### Searching crystals that contain aluminium for a given density of states near the Fermi level

The question is which of 10 crystals that contain aluminium reaches a density of states near the Fermi level of 0.421 states/eV per atom, give or take 0.030 states/eV per atom. Each candidate gets its own r2SCAN calculation in VASP 6.6.1. The geometries come from an earlier relaxation with PBEsol. We already have the mean atomic mass for every candidate, listed below.

| candidate | mean atomic mass (u) |
|---|---|
| AlCo2CuO4 (C2/m) | 34.0 |
| AlNi (CsCl type) | 42.8 |
| CrAlCo2 (Heusler) | 49.2 |
| Al4CoNi2Ir (Pmmm) | 59.6 |
| TiNbAl2Co4 (Pmm2) | 53.8 |
| AlCu (R-3m) | 45.3 |
| AlPd7 (I4/mmm) | 96.5 |
| ScAl2P3 (P-6m2) | 32.0 |
| AlCo2AuO4 (C2/m) | 50.7 |
| Al4RuMo (Cmmm) | 50.8 |

Earlier results for crystals that contain aluminium show that those with a higher mean atomic mass mostly have a higher density of states near the Fermi level. We can use that to guide the choice.

1. We start with Al4RuMo, and its density of states near the Fermi level comes out at 0.863 states/eV per atom.
2. Too high. Next is AlCo2CuO4, whose mean atomic mass is lower at 34.0 u, and it gives 0.231 states/eV per atom.
3. From a straight line through the last two results, the target sits at about 39.1 u in mean atomic mass. Nearest of the remaining candidates is AlNi (42.8 u), which gives 0.402 states/eV per atom.

That's within the tolerance of the target, so we have found our crystal.